Finding the biaxial strain in the (001) plane that gives NiPdRu6Si4 (Pm) a chosen volume per atom

The aim is to find the biaxial strain in the (001) plane at which NiPdRu6Si4 (Pm) has a volume per atom of 12.928 Å³, within 0.010 Å³. The runs were made with MACE-MPA-0 in MACE. Runs are possible at -2.25, -1.5, -0.75 and 0 %, and not at any setting in between.

The search starts at 0 %, with a result of 13.002 Å³. It is known that stretching a crystal usually gives it more volume. As the value obtained so far is too high, the search moves to −1.5 %, and the result there is 12.860 Å³. Drawing a straight line through the two latest points puts the target at roughly −0.78 %. At −0.75 %, the nearest available setting, the result is 12.928 Å³. Since this falls within the tolerance, the search is complete after three runs.

The following table records each of these runs in sequence, from the first to the last.

```
strain (%),volume per atom (Å³)
0,13.002
-1.5,12.860
-0.75,12.928
```